### Screening of crystals of three elements for a given band gap

This report covers a search among 9 crystals of three elements for a band gap of 6.38 eV within 0.10 eV. Each candidate is calculated separately with B3PW91 in VASP. Prior to these calculations, all structures had been relaxed with r2SCAN. The mean atomic mass is already known for all candidates and is listed as follows.

| candidate | structure | mean atomic mass (u) |
|---|---|---|
| GaIn5As6 | P3m1 | 91.1 |
| Cs4SeS | R-3m | 107.1 |
| HfGe5N8 | R-3m | 46.7 |
| In2AsP | I-42d | 83.9 |
| Ca2SeS | P4/mmm | 47.8 |
| Zn6SeS5 | P3m1 | 52.6 |
| Ca2SiO4 | I4/mmm | 24.6 |
| GaIn5P6 | P3m1 | 69.1 |
| HgCdSe2 | Cm | 117.7 |

In earlier results for crystals of three elements, mean atomic masses and band gaps mostly moved in opposite directions: a higher mean atomic mass, a smaller band gap. This trend guides the selection here.

The search begins with HgCdSe2, for which the result is 0.91 eV. Since the result is below target, Ca2SiO4 is chosen for its lower mean atomic mass of 24.6 u. It gives 6.42 eV. The search ends here with this crystal. Total: two runs.